Which of 13 point defects in crystals that contain beryllium has a maximum gap near the Fermi level of 2.559 eV, within 0.100 eV? Candidates are calculated one by one, using PBEsol in VASP.

Values of distance to the site's neighbours from earlier calculations are available for all candidates and are given here.

```
candidate  crystal structure                                                               defect  mean distance to neighbours (Å)
KBe2BO3F2                R32                                           Si-doped, cell of 36 atoms                           1.6378
Be4Te3Se               P-43m                                           As-doped, cell of 32 atoms                           2.2202
Be5SO4                   R3m                                           Se-doped, cell of 40 atoms                           2.0474
BeF2                  P6_222                                            B-doped, cell of 27 atoms                           1.4206
Be4TeO7                F-43m                                           Cl-doped, cell of 48 atoms                           1.9718
BeS2                    Cccm                    12.5% Lu, +4.5% biaxial strain in the (001) plane                           2.5406
ZnBe3O4                I-42m  Li-doped, +0.5% biaxial strain in the (001) plane, cell of 40 atoms                           1.8620
Li2BeSiO4             C222_1                                                              12.5% F                           1.6910
BeSiN2                 I-42d                                            C-doped, cell of 32 atoms                           1.8227
BeTeO4                   I-4                                           Au-doped, cell of 30 atoms                           2.0687
BeCd2Te3                P3m1                                           Bi-doped, cell of 24 atoms                           2.6583
BeSe             zinc blende                                           Cl-doped, cell of 54 atoms                           2.3362
BeCd3SeS3                R3m                                           As-doped, cell of 32 atoms                           2.2406
```

Among point defects in crystals that contain beryllium, a larger distance to the site's neighbours has generally gone with a smaller maximum gap near the Fermi level in earlier results, and the search is steered accordingly.

1. Se-doped Be5SO4 was calculated first and gives 0.266 eV.
2. The value falls short of the target. We therefore moved to Si-doped KBe2BO3F2, whose distance to the site's neighbours is smaller at 1.6378 Å, and obtained 2.559 eV.

This crystal meets the requirement, and no further candidates need checking.